## Search over thickness of a film with (101) faces for a chosen electron affinity of TiO2 (I4_1/amd)

This search looks for the thickness of a film with (101) faces at which the electron affinity of TiO2 (I4_1/amd) equals 4.723 eV within 0.020 eV. Each run is an r2SCAN+D3(BJ)-ATM calculation in the unnamed code. In this workflow I am limited to the settings 3.5, 7, 10.5 and 14 Å.

My first run is at 14 Å and gives 4.981 eV.
Because the first run, at the end of the range, gave a value that was too high, I could only move in one direction. I chose 10.5 Å and obtained 4.888 eV.
The direction was right, but the step fell short, so the next run is at 3.5 Å. It yields 4.652 eV.
The results at 3.5 Å and 10.5 Å bracket the target. A run at 7 Å, in between, gives 4.731 eV.
This result is close enough to the target of 4.723 eV, and I end the search after four runs.